# Finding the biaxial strain in the (110) plane at which Co4NiSi10 (I4/mmm) reaches a set volume per atom

The aim is to find the biaxial strain in the (110) plane at which Co4NiSi10 (I4/mmm) has a volume per atom of 12.29 Å³, to within 0.01 Å³. The runs use PBEsol in VASP. Only the settings -3, -2, -1 and 0 % are available, so the search is limited to these values.

Run one is at 0 %. It gives 12.55 Å³. The value so far is too high. Since stretching a crystal usually gives it more volume, we move to −1 %, which gives 12.46 Å³. Following a straight line through the two latest results, the target should lie near −2.9 %. The run at −3 %, the nearest setting, gives 12.29 Å³. This meets the target of 12.29 Å³ within the tolerance. The search is complete.